Progress report: searching gallium vacancies in crystals that contain arsenic for a given defect formation energy

My aim is a crystal among 13 gallium vacancies in crystals that contain arsenic with a defect formation energy of 2.03 eV, give or take 0.10 eV. I run r2SCAN calculations in the unnamed code for one candidate after another. Earlier calculations already provide the outward shift of the neighbours of each candidate. I list these values here.

| candidate | crystal structure | defect | mean outward shift of neighbours (Å) |
|---|---|---|---|
| Ga3As2P | I-4m2 | Ga vacancy (next to 2 As and 2 P), cell of 29 atoms | -0.2 |
| Ga3InAs4 | Amm2 | Ga vacancy (site 2 of 2), cell of 31 atoms | -0.1 |
| Al5Ga3AsP7 | R3m | Ga vacancy (site 2 of 3), cell of 47 atoms | -0.1 |
| Ga4In2Sb5As | Pm | Ga vacancy (site 3 of 4), cell of 23 atoms | -0.5 |
| Ga2In2Sb3As | Cm | Ga vacancy (next to 4 Sb), cell of 31 atoms | -0.3 |
| GaInAs2 | Amm2 | Ga vacancy (site 2 of 2), cell of 31 atoms | -0.2 |
| AlGaBAs3 | P3m1 | Ga vacancy, cell of 23 atoms | -0.2 |
| Ga3AsP2 | P3m1 | Ga vacancy (next to 4 P), cell of 23 atoms | 0.0 |
| Ga3In3SbAs5 | P3m1 | Ga vacancy (site 1 of 3), cell of 35 atoms | -0.1 |
| GaInAsP | Pmm2 | Ga vacancy (site 2 of 3), cell of 23 atoms | -0.1 |
| Ga3InSb3As | Amm2 | Ga vacancy (next to 2 As and 2 Sb), cell of 31 atoms | -0.1 |
| Ga4AsP3 | Amm2 | Ga vacancy (next to 4 P), cell of 31 atoms | 0.0 |
| Ga2AsP | P-4m2 | Ga vacancy, cell of 31 atoms | -0.1 |

Among gallium vacancies in crystals that contain arsenic, earlier results show that a larger outward shift of the neighbours mostly goes with a higher defect formation energy. I let this guide which candidate to try.

I started with the Ga vacancy in GaInAsP. Its defect formation energy comes out as 4.29 eV. The value is above the target. I therefore chose the Ga vacancy in Ga4In2Sb5As, with its smaller outward shift of the neighbours of -0.5 Å, and got 1.96 eV. This crystal is the one that matches the target of 2.03 eV, so the search is complete.